Selection among antimony-doped crystals that contain germanium by maximum gap near the Fermi level

Among 11 antimony-doped crystals that contain germanium we look for a crystal whose maximum gap near the Fermi level is 0.64 eV to within 0.06 eV. Each candidate is calculated separately with r2SCAN, using VASP 6.6.1. Earlier calculations give the following values of change in volume per atom for the candidates.

| candidate | crystal structure | defect | change in volume (%) |
|---|---|---|---|
| SiGe2SnO8 | Imm2 | Sb-doped, cell of 36 atoms | 3.543 |
| Mg4Si2GeSnN8 | P1 | Sb-doped, cell of 32 atoms | 4.065 |
| Si2GeC | I-42d | Sb-doped, cell of 32 atoms | 1.363 |
| Zn4GeSnO8 | F-43m | Sb-doped, cell of 28 atoms | 6.658 |
| Si7Ge9 | P3m1 | Sb-doped, cell of 48 atoms | 1.174 |
| Si2GeN4 | Pm | Sb-doped, cell of 28 atoms | 2.980 |
| GeO2 | P4_2/mnm | Sb-doped, cell of 24 atoms | 5.847 |
| Si3Ge2 | Cm | Sb-doped, cell of 30 atoms | 1.766 |
| Si7Ge | R3m | Sb-doped, cell of 32 atoms | 1.164 |
| Si9Ge | I-4 | Sb-doped, cell of 30 atoms | 1.651 |
| Cd2GeSn2O8 | C2/m | Sb-doped, cell of 26 atoms | 1.354 |

Earlier results for antimony-doped crystals that contain germanium show that those with a larger change in volume per atom mostly have a larger maximum gap near the Fermi level. This guides the choice of candidates.

1. First, Sb-doped Mg4Si2GeSnN8 is calculated, with a maximum gap near the Fermi level of 2.05 eV.
2. A candidate with a smaller change in volume per atom should bring the value down. The next one is Sb-doped Si7Ge, whose change in volume per atom is 1.164 %, and it gives 0.66 eV.

Since this value is within the tolerance of the target, the crystal is the one sought, found after two runs.